**The thickness of a hydrogen-capped film with (110) faces at which C (diamond) reaches the wanted ionisation energy**

For C (diamond), we want an ionisation energy of 3.88 eV (within 0.03 eV) and ask which thickness of a hydrogen-capped film with (110) faces gives it. Calculations with PBE in GPAW 26.7.0 were used to find out. For the crystal structures we relied on a previous relaxation done with PBEsol. The runs were limited to 3.8, 5, 6.3 and 7.5 Å, so no other settings were available to us.

The first run, at 6.3 Å, gives 3.33 eV.
This is too low, and one run cannot tell us which way to go, so we tried 7.5 Å next. It gives 3.22 eV.
That step made things worse, so we turned around and ran 5 Å, which gives 3.52 eV.
The last step went the right way but not far enough, so we went on to 3.8 Å. It gives 3.88 eV.
This is close enough to 3.88 eV, and we are done after four runs.